The aim is to find the biaxial strain in the (10-10) plane that brings the density of AlInO3 (R32) to 6.04 g/cm³, to within 0.01 g/cm³. Each run is a calculation with PBEsol in Quantum ESPRESSO. Calculations are available only at -2, -1, 0, +1 and +2 %.

At 0 %, the first calculation gives 5.98 g/cm³.

So far the value is too low. It is known that stretching a crystal usually lowers its density, and this points to -1 % as the next setting. The calculation there gives 6.05 g/cm³.

The result is within the tolerance, and with that the search is complete after two runs.